# Tuning Cu2AgSn (Pmn2_1) to a wanted strain normal to the plane by varying the biaxial strain in the (001) plane

To find the biaxial strain in the (001) plane that brings the strain normal to the plane of Cu2AgSn (Pmn2_1) to -0.97 % (within 0.10 %), I ran a series of PBEsol calculations with GPAW. The settings available are -1, -0.5, +0.5 and +1 %. No other values can be run.

At -0.5 % the result is 0.56 %. At this point the result is too high. The physics helps here: a crystal that is stretched in a plane usually gets thinner across it. So +0.5 % is the sensible next step, and it returns -0.51 %. The linear estimate through the last two runs is about +0.93 %. Running the nearest setting, +1 %, gives -0.95 %. That meets the target within the tolerance, and the search ends here.